### Search among films that contain ruthenium by net spin moment per atom

A net spin moment per atom of 0.51 μB, within 0.06 μB, is the target for a search among 10 films that contain ruthenium. Each candidate is calculated in turn with r2SCAN in VASP 6.6.1. Structural relaxation had been carried out separately, with PBE, prior to these calculations.

The table below lists the density of states near the Fermi level of each candidate, taken from earlier calculations.

```
candidate	crystal structure	film	DOS within 0.2 eV of the Fermi level (states/eV per atom)
Co5Ru(001)	P2/m	18.6 Å	0.791
Co2PtRuSi4(100)	–	9 Å, Pt at the surface	0.350
Pd5Ru(10-10)	–	14 Å, Ru at the surface	1.118
NiCuRu(110)	I4mm	7.3 Å	1.018
Al2Fe3Ru3(110)	–	8 Å, Ru at the surface	0.803
Al2CoPtRu2(110)	P4mm	8.2 Å	0.577
FeRu2Si(110)	Heusler	8.3 Å	0.731
Al2CoCuRu2(100)	Cmmm	4.1 Å	0.735
Fe2NiRu(110)	P4/mmm	6.3 Å	0.639
CoRuSi2(100)	P2_1	4.6 Å	0.591
```

The choice is guided by earlier results for films that contain ruthenium, in which a higher density of states near the Fermi level mostly came with a larger net spin moment per atom.

The first candidate is Co5Ru(001), with a calculated net spin moment per atom of 1.69 μB. With the result too high, Co2PtRuSi4(100) is calculated next, as its density of states near the Fermi level of 0.350 states/eV per atom is lower. The value obtained is 0.24 μB. A higher density of states near the Fermi level is sought because the last value is too low. The candidate Al2CoPtRu2(110) (0.577 states/eV per atom) is taken and gives 0.55 μB. This crystal is therefore the one sought, and the search ends after three runs.